# Pressure and the density of ZnH6C2 (P2_1/c)

For ZnH6C2 (P2_1/c), the pressure is varied until the density lies within 0.1 g/cm³ of 2.5 g/cm³. The density at each setting is calculated with HSE06+D3 in VASP 6.6.1. Runs are available only at 0, 2, 4 and 8 GPa.

The search starts at 0 GPa, where the value is 1.8 g/cm³. The last result is too low. Given that pressure raises the density, the search continues with 4 GPa. The result there is 2.3 g/cm³. The last step went the right way but not far enough, so the next run is at 8 GPa. It gives 2.5 g/cm³. This is within the tolerance, and the search ends.

All runs are collected in the following table, in the order of calculation.

| pressure (GPa) | density (g/cm³) |
|---|---|
| 0 | 1.8 |
| 4 | 2.3 |
| 8 | 2.5 |